Screening crystals of space group Immm for a prescribed mean nearest-neighbour distance

Which of 12 crystals of space group Immm has a mean nearest-neighbour distance of 2.470 Å, within 0.040 Å? Candidates are calculated one at a time with PBEsol in Quantum ESPRESSO 7.5.

The mean atomic mass of each candidate is already known and is listed below.

| candidate | mean atomic mass (u) |
|---|---|
| TaNb2P3 | 76.6 |
| Sc3NiC4 | 30.2 |
| Hf4TiC5 | 82.2 |
| Ba3Al2Pb2 | 125.8 |
| Sc2InN3 | 41.1 |
| Rb6TeSe2 | 88.7 |
| TaNb2CN2 | 67.8 |
| Ni2Au | 104.8 |
| Nb2CrCN2 | 46.3 |
| YAl2N3 | 30.8 |
| Y3AsP2 | 67.3 |
| Zr3TiO8 | 37.5 |

For crystals of space group Immm, earlier results link the mean atomic mass to the mean nearest-neighbour distance. Those with a higher mean atomic mass mostly have a larger mean nearest-neighbour distance. The search makes use of this trend.

1. For Nb2CrCN2, the first candidate, the mean nearest-neighbour distance is 2.115 Å.
2. Too low a result calls for a higher mean atomic mass. The candidate TaNb2CN2, at 67.8 u, gives 2.178 Å.
3. Since the value is too low, Rb6TeSe2 is taken next for its higher mean atomic mass of 88.7 u. The result is 3.469 Å.
4. Drawing a straight line through the last two results gives a mean atomic mass near 72.5 u. TaNb2P3, with a mean atomic mass of 76.6 u, is the nearest candidate left and yields 2.481 Å.

The result agrees with the target of 2.470 Å within the tolerance. This crystal is the one looked for.